# Choice of the pressure for a prescribed maximum atomic spin moment of MgCo4Ge (P-6m2)

Calculations with PBE (Quantum ESPRESSO) are used to find the pressure that brings the maximum atomic spin moment of MgCo4Ge (P-6m2) to 1.530 μB, within 0.010 μB. Calculations are available only at the following settings: 0, 5, 10 and 15 GPa.

Starting at 10 GPa, the calculation returns 1.315 μB. The result is below the target. A single run does not indicate the direction, so 0 GPa is tested next, giving 1.530 μB. The target of 1.530 μB is thus reached within tolerance after two runs.